# Search for the biaxial strain in the (0001) plane that gives Zr5C2N3 (R-3m) the wanted volume per atom

At which biaxial strain in the (0001) plane does the volume per atom of Zr5C2N3 (R-3m) reach 12.14 Å³, within 0.02 Å³? This was determined with PBE calculations in VASP 6.6.1. At -2.25, -1.5, -0.75 and 0 %, and at no other setting, runs could be performed.

A value of 12.53 Å³ is obtained in the first run, at 0 %. Because stretching a crystal usually gives it more volume, a result that is too high points to -0.75 % as the next setting. That run gives 12.40 Å³. From a straight line through the two most recent results, the target should be met at roughly -2.25 %. At -2.25 %, the nearest available setting, the result is 12.15 Å³. The result meets the target of 12.14 Å³ within the tolerance, which ends the search.